**Films with (100) faces: selecting by ionisation energy**

We search 10 films with (100) faces for an ionisation energy of 8.7 eV, within 0.1 eV. The calculations use HSEsol in the unnamed code. One candidate is done at a time. Before these calculations, the structures were relaxed with PBEsol.

Earlier calculations give the band gap of each candidate:

```json
[
  {"candidate": "HgSO4(100)", "crystal structure": "Pmn2_1", "film": "9.8 Å", "band gap (eV)": 3.07},
  {"candidate": "K5Ba2Sb3(100)", "crystal structure": "I4/mmm", "film": "11.6 Å", "band gap (eV)": 0.65},
  {"candidate": "Ba2SnPbO6(100)", "crystal structure": "–", "film": "9 Å, O at the surface", "band gap (eV)": 1.70},
  {"candidate": "ZnO(100)", "crystal structure": "–", "film": "11 Å, Zn at the surface", "band gap (eV)": 2.58},
  {"candidate": "Zn3CdO4(100)", "crystal structure": "–", "film": "11 Å, Cd at the surface", "band gap (eV)": 2.12},
  {"candidate": "GaIn2Sb2As(100)", "crystal structure": "Imm2", "film": "8.8 Å", "band gap (eV)": 1.32},
  {"candidate": "Zn5Se2S3(100)", "crystal structure": "C2", "film": "17.3 Å", "band gap (eV)": 2.27},
  {"candidate": "YSc2In2N5(100)", "crystal structure": "C2/m", "film": "18.7 Å", "band gap (eV)": 0.25},
  {"candidate": "TiO2(100)", "crystal structure": "P2_1/c", "film": "14.1 Å", "band gap (eV)": 3.70},
  {"candidate": "Al2GaInN4(100)", "crystal structure": "I-4", "film": "9.1 Å", "band gap (eV)": 1.14}
]
```

Earlier results for films with (100) faces show a trend. Those with a larger band gap mostly have a higher ionisation energy. This guides the choice.

First candidate: Al2GaInN4(100), giving 5.3 eV. The result is below the target. So the next pick is HgSO4(100), with a larger band gap of 3.07 eV. It gives 8.7 eV. The result is within the tolerance. The search ends with this crystal.